Screening crystals that contain strontium by minimum direct gap

Calculations in VASP with PBEsol give the minimum direct gap of one candidate at a time. The search covers 12 crystals that contain strontium. The target is 2.123 eV, within 0.090 eV. We start from earlier calculations. They give the following formation energy for the candidates.

| candidate | formation energy (eV/atom) |
|---|---|
| Sr2TeSeO6 (Pm) | -1.9988 |
| SrCa2As2 (P-3m1) | -1.1687 |
| SrTaNO2 (P4mm) | -2.4744 |
| SrSn2PbO6 (P-6m2) | -1.6071 |
| Sr2SiCN4 (C2/m) | -0.7000 |
| SrZrCO (P3m1) | -1.4499 |
| SrAg2Te2 (P-3m1) | -0.7054 |
| SrHfAl2O6 (I-42m) | -3.1497 |
| Sr3ZnHF7 (Amm2) | -3.0826 |
| SrSiO3 (cubic perovskite) | -2.9151 |
| SrGa2S4 (Cccm) | -1.1937 |
| SrAl2Te4 (I422) | -0.8033 |

For crystals that contain strontium, earlier results help. When the formation energy is higher, the minimum direct gap is mostly smaller. The choice follows this trend.

For SrHfAl2O6, the first candidate, the calculation gives 3.213 eV. Above target, so the search turns to a higher formation energy. Sr2TeSeO6 has -1.9988 eV/atom and gives 2.692 eV. Draw a straight line through the last two results. It reaches the target near a formation energy of -0.7419 eV/atom. The closest remaining candidate is SrAg2Te2 (-0.7054 eV/atom), which gives 0.811 eV. By a straight line through the last two points, the target needs a formation energy near -1.6075 eV/atom. SrSn2PbO6 is closest, at -1.6071 eV/atom, and gives 2.518 eV. Next comes a linear estimate: a formation energy of about -1.3984 eV/atom. That points to SrZrCO, whose formation energy is -1.4499 eV/atom. It gives 1.572 eV. The search ends here without a match. From the results so far and the rule behind the search, the wanted crystal should have a formation energy between -1.6071 eV/atom and -1.4499 eV/atom. None of the untried candidates falls in that range. The closest result came from SrSn2PbO6, at 2.518 eV.